We now seek, among 8 crystals of space group Pm-3m that contain chlorine, a crystal with a longitudinal speed of sound of 4.957 km/s, allowing 0.070 km/s. The longitudinal speed of sound is obtained with PET-MAD-S 1.6 in UPET for one candidate after another.

The table below gives the mean atomic mass of each candidate, which is known beforehand.

```
candidate  mean atomic mass (u)
Ca3PCl3                   36.79
Cs3KCl4                   72.45
Ca3SbCl3                  49.76
Li4Br3Cl                  37.87
Li4BrCl3                  26.75
Cu4Br3Cl                  66.17
CsK3Cl4                   49.00
Ca3AsCl3                  43.07
```

Earlier results for crystals of space group Pm-3m that contain chlorine show that those with a higher mean atomic mass mostly have a lower longitudinal speed of sound. This guides the choice of the next candidate.

Starting with Li4Br3Cl, we find a longitudinal speed of sound of 4.136 km/s.

The result lies below the target. We therefore turn to a crystal with a lower mean atomic mass, namely Li4BrCl3 (26.75 u), and obtain 4.990 km/s.

This crystal is therefore the one we were looking for.